This entry records a search for the pressure at which Al4GeC2 (R3m) has a change in volume per atom of −9.9 %, to within 0.4 %. All runs use PET-OMat-S in UPET. The accessible settings are limited to 4, 8, 12 and 16 GPa, and the answer is therefore confined to these values.

The initial run at 16 GPa returned −12.0 %. Because the first run was made at the extreme setting and its result was too low, the search can proceed in one direction only. The run at 8 GPa followed and gave −7.2 %. A linear estimate from the last two results places the target near 12.5 GPa. The run at 12 GPa, the closest setting available, gave −9.9 %. The result agrees with the target of −9.9 % within the tolerance, so no further runs are needed. The search took three runs.